Using VASP 6.6.1 with PBEsol, a series of runs for CaMnBi2 (I4/mmm) was made to locate the strain along [100] under uniaxial stress that gives a mean nearest-neighbour distance of 3.008 Å to within 0.001 Å. Only the settings 0, +1.5, +3 and +4.5 % were accessible in the calculations.

The search begins at 0 %, where the result is 3.003 Å.

Given that stretching a crystal usually moves its atoms apart, and that the value so far is too low, the next setting is +1.5 %. It gives 3.008 Å.

The result meets the target of 3.008 Å within the tolerance, which ends the search.